Target: a substitution energy of 0.9 eV, within 0.1 eV. Candidates: 16 cadmium-doped crystals. Method: PET-OMAD-S in UPET, one calculation at a time.

Earlier calculations give the change in volume per atom of each candidate:

```
candidate,crystal structure,defect,change in volume (%)
Al2GaIn2Sb5,Imm2,"Cd-doped, cell of 30 atoms",-0.21
Li11Mg,P-6m2,"Cd-doped, cell of 48 atoms",-1.34
Al3Rh2Ir,Cmmm,"Cd-doped, cell of 24 atoms",1.88
GeSb2Te4,R-3m,"Cd-doped, cell of 28 atoms",-0.56
AlRh3,P6_3/mmc,"Cd-doped, cell of 24 atoms",1.56
ZnGeO3,R3c,"Cd-doped, cell of 40 atoms",1.32
ScTaPd6,P4/mmm,"Cd-doped, cell of 32 atoms",0.14
La2Zn2SbAsO2,P4mm,"Cd-doped, cell of 32 atoms",0.95
NaPd3O4,Pm-3n,"Cd-doped, cell of 32 atoms",1.33
Al3Pd2,P-3m1,"Cd-doped, cell of 30 atoms",1.49
AlGa4InSb6,P3m1,"Cd-doped, cell of 36 atoms",0.87
AlIn4Sb4As,R3m,"Cd-doped, cell of 30 atoms",-0.24
InTlP2,Cm,"Cd-doped, −2% biaxial strain in the (11-20) plane, cell of 36 atoms",-0.14
InAs,zinc blende,"Cd-doped, cell of 32 atoms",-0.13
Al4W,Cm,"Cd-doped, cell of 30 atoms",1.13
Al4CuPt,I422,"Cd-doped, cell of 24 atoms",1.33
```

Earlier results for cadmium-doped crystals show a trend. Those with a larger change in volume per atom mostly have a higher substitution energy. This guides the choice.

First candidate: Cd-doped ZnGeO3, giving 1.2 eV. Too high. Next comes a crystal with a smaller change in volume per atom, Cd-doped La2Zn2SbAsO2 (0.95 %). Result: 0.2 eV. A straight line through the last two results puts the target at a change in volume per atom of about 1.21 %. Of the candidates left, Cd-doped Al4W comes nearest, at 1.13 %. It gives 0.9 eV. This crystal matches the target 0.9 eV. The search stops after three runs.